We sought the biaxial strain in the (001) plane at which the volume per atom of RhRu5 (C2/m) reaches 14.4 Å³, within 0.1 Å³, using PET-OMat-S calculations in UPET. Only the settings 0, +0.8, +1.6 and +2.4 % are accessible in the present set of runs.

A first calculation at +0.8 % results in 14.0 Å³. At this stage the result was too low. It is known that stretching a crystal usually gives it more volume, so +1.6 % was chosen next, giving 14.2 Å³. At +2.4 %, the setting closest to the linear estimate of +2.40 %, the result is 14.4 Å³. No further settings were tried, as this value falls within the tolerance. The search thus required three runs.